Looking for the right minimum optical phonon frequency among crystals that contain antimony

Here we search for a minimum optical phonon frequency of 107.97 cm⁻¹, within 2.00 cm⁻¹, among 11 crystals that contain antimony. Candidates are calculated one at a time with PBE in VASP.

For each candidate, the volume per atom is known from earlier calculations, as shown in the table.

```
candidate          volume per atom (Å³)
Al3InSb4 (P-43m)                  31.66
AlGa2InSb4 (Cm)                   31.63
In5SbAs2P2 (Imm2)                 29.54
Cs2Mg2BiSb (P4mm)                 38.70
Al3SbPN (P3m1)                    19.44
In3SbAsP (Cm)                     30.75
Al2Ni3Sb2 (Cm)                    16.25
CdSiSbN (P3m1)                    21.76
Al4InSb5 (R3m)                    31.41
In4SbP2N (P-4m2)                  25.52
AlBSbP (P3m1)                     19.81
```

We pick candidates with one trend in mind. In earlier results for crystals that contain antimony, a larger volume per atom mostly came with a lower minimum optical phonon frequency. The first candidate is In4SbP2N, and its minimum optical phonon frequency comes out as 37.20 cm⁻¹. The value is too low, so we choose Al3SbPN, which has a smaller volume per atom of 19.44 Å³. The calculation gives 56.48 cm⁻¹. Too low. Next is Al2Ni3Sb2, whose volume per atom is smaller, at 16.25 Å³. Its result is 106.76 cm⁻¹. The result is within the tolerance, and this crystal is the one the search was after.